Adjusting biaxial strain in the (001) plane to reach a target mean nearest-neighbour distance in K2HBrO (P2_1/m)

The aim is to find the biaxial strain in the (001) plane at which the mean nearest-neighbour distance of K2HBrO (P2_1/m) reaches 2.0311 Å, within 0.0008 Å, using PBEsol calculations in Quantum ESPRESSO. At present, the calculations can be carried out at -0.5, 0, +0.5 and +1 % only.

At 0 %, the first result is 2.0333 Å. Our value at this stage is too high, and stretching a crystal usually moves its atoms apart. The next setting is therefore -0.5 %, with a result of 2.0293 Å. At this point the search stops with no setting inside the tolerance. For the neighbours -0.5 % and 0 % the results enclose 2.0311 Å, and the nearer one is -0.5 %, with 2.0293 Å. Drawing a straight line between the two results gives about -0.28 % for the target.